The target is a band gap of 2.124 eV for YBiSeO2 (Cmcm), within 0.010 eV. The setting to vary is the biaxial strain in the (100) plane. Each run uses HSE06 in the unnamed plane-wave code. The search is limited to the settings -1.2, 0, +1.2 and +2.4 %.

At 0 %, the first run yields 2.270 eV. This is too high. One run does not show which way to go. A second run at +2.4 % gives 2.126 eV. This is within the tolerance. The search ends.